Finding a crystal with a given change in volume per atom among point defects in crystals that contain antimony

The task: among 11 point defects in crystals that contain antimony, find one with a change in volume per atom of -1.6 %, give or take 0.2 %. Each candidate is calculated separately with PET-OMAD-S, using UPET.

We start from the distance to the site's neighbours of the candidates, which earlier calculations provide:

| candidate | crystal structure | defect | mean distance to neighbours (Å) |
|---|---|---|---|
| K2NbSbO6 | Fm-3m | Sn-doped, cell of 40 atoms | 2.04 |
| SnSb2Te2Se2 | R-3m | Ga-doped, cell of 28 atoms | 2.71 |
| Al3SbAs2 | P3m1 | Te-doped, cell of 24 atoms | 2.69 |
| BiSb3 | R3m | Sn-doped, cell of 28 atoms | 3.10 |
| Al2Ga5Sb7 | Imm2 | Si-doped, cell of 28 atoms | 2.61 |
| GaIn3Sb4 | P3m1 | 25% Te | 2.79 |
| SrAlAg2Sb | I4mm | Ba-doped, cell of 25 atoms | 3.56 |
| Bi2Sb4Te7Se2 | Cm | 7.14% I | 3.20 |
| Al2GaInSbAs3 | Pm | Si-doped, cell of 32 atoms | 2.46 |
| CdSbS2Br | C2/m | Bi-doped, cell of 30 atoms | 2.82 |
| SrCaCu2Sb2 | P-3m1 | Pt-doped, cell of 24 atoms | 2.63 |

Among point defects in crystals that contain antimony, a larger distance to the site's neighbours has mostly gone with a larger change in volume per atom in earlier results, which tells us where to look. First up is Bi2Sb4Te7Se2 with 7.14% I, with a result of 1.2 %. Too high a result points to a smaller distance to the site's neighbours, and Si-doped Al2GaInSbAs3, at 2.46 Å, is calculated next, yielding -1.7 %. The result is close enough, so the search can stop here with this crystal.